At which shear strain between [110] and [001] does the minimum optical phonon frequency of BaZrO3 (cubic perovskite) come to 89 cm⁻¹, within 1 cm⁻¹? Calculations with PBEsol, run in VASP 6.6.1, are used to settle this. No runs can be made between the listed settings, which are 0, +1.5, +3 and +4.5 %.

At +1.5 %, the starting point, the result is 83 cm⁻¹.

The value lies below the target. Since one run alone does not reveal the direction, a second run is made at +4.5 %, which gives 69 cm⁻¹.

Drawing a straight line through the two most recent results puts the target near +0.2 %, so the next run uses the closest available setting, 0 %, and obtains 89 cm⁻¹.

With this, the target of 89 cm⁻¹ is met within the tolerance, and no further runs are needed.